We have 10 crystals that contain sodium. We want one with a longitudinal speed of sound of 4.33 km/s, give or take 0.10 km/s. Each candidate is calculated separately with SevenNet-0 in SevenNet.

One thing is known in advance: the mean atomic mass. This table gives it for each candidate.

\begin{tabular}{lrr}
\hline
candidate & structure & mean atomic mass (u) \\
\hline
NaScF4 & R-3m & 24.0 \\
NaLi2Lu3Rh3Sb3 & Imm2 & 103.0 \\
Na2TaSbO6 & P2\_1/c & 44.5 \\
Na2GaCoO4 & P-3m1 & 29.8 \\
NaLi7HfO6 & P1 & 23.1 \\
Na3InO2 & Pmmm & 36.0 \\
NaLiH4Cl2O2 & Cmcm & 13.7 \\
NaAuC2N2 & R-3 & 45.3 \\
NaAlTe2 & P3m1 & 76.3 \\
NaMg4Sc & F-43m & 27.5 \\
\hline
\end{tabular}

Here is a rule of thumb for crystals that contain sodium. When the mean atomic mass is higher, the longitudinal speed of sound is mostly lower. Earlier results support this, and we use it to choose.

1. First up is NaAuC2N2, which gives 2.89 km/s.
2. We fell short. So we pick NaLiH4Cl2O2, which has a lower mean atomic mass of 13.7 u. The result is 4.39 km/s.

This is close enough. NaLiH4Cl2O2 comes out at 4.39 km/s. In total we needed two runs.